Determination of the strain along [11-20] under uniaxial stress at which LaH2F (P6/mmm) attains a specified volume per atom

At which strain along [11-20] under uniaxial stress does the volume per atom of LaH2F (P6/mmm) come to 17.55 Å³, to within 0.01 Å³? This is answered here by SevenNet-0 calculations using SevenNet 0.13.0. The available settings are restricted to -0.8, 0, +0.8 and +1.6 %.

The initial run is carried out at 0 % and gives 17.63 Å³. A value that is too high has been obtained up to this point. Given that stretching a crystal usually gives it more volume, the next run is made at -0.8 %. The result is 17.55 Å³. The result agrees with the target, 17.55 Å³, to within the tolerance. The search is therefore stopped.